I wanted to know at which pressure the mean nearest-neighbour distance of Sn3Te2Se (I4/mmm) reaches 3.00 Å, within 0.01 Å. I answered this with calculations using SevenNet-0 in SevenNet. My runs can be set up at 0, 1, 2, 3 and 4 GPa and nowhere else.

At 0 GPa, the first run gives 3.06 Å. The current value is too high. From physics, pressure usually brings the atoms closer together. The next setting is therefore 2 GPa, and there the value is 3.02 Å.

A straight line through the last two runs reaches the target at about 3.0 GPa. The nearest setting available is 3 GPa, which gives 3.00 Å. I accepted this value, since it lies within the tolerance, and made no further runs.